**Setting the volume per atom of ZrHfPb2O6 (P4mm): a search over biaxial strain in the (110) plane**

Search over biaxial strain in the (110) plane for ZrHfPb2O6 (P4mm). Goal: volume per atom 14.68 Å³ ± 0.03 Å³. Each run uses r2SCAN in VASP 6.6.1. The available settings are limited to -1.6, -0.8, 0, +0.8 and +1.6 %.

First run, at 0 %: 14.39 Å³.

Stretching a crystal usually gives it more volume. With the value too low, the next run uses +0.8 % and gives 14.54 Å³.

By a linear estimate the target lies at about +1.55 %. The next run is at the nearest available setting, +1.6 %: 14.70 Å³.

The run at +1.6 % meets the target of 14.68 Å³ with 14.70 Å³, after three runs.

Runs, in order of execution:

```
strain (%)  volume per atom (Å³)
0                          14.39
0.8                        14.54
1.6                        14.70
```